This problem asks for the strain along [0001] under uniaxial stress that brings the volume per atom of Hf2W2C3 (R-3m) to 12.819 Å³, within 0.004 Å³. Each run is a PET-OMat-S calculation in UPET. Calculations can be carried out only at the following settings: 0, +0.5, +1 and +1.5 %.

At 0 %, the first calculation yields 12.791 Å³. With the value too low, the choice of the next setting follows from physics: stretching a crystal usually gives it more volume. The run at +0.5 % gives 12.818 Å³. The result agrees with the target of 12.819 Å³ within the tolerance, so the search is complete after two runs.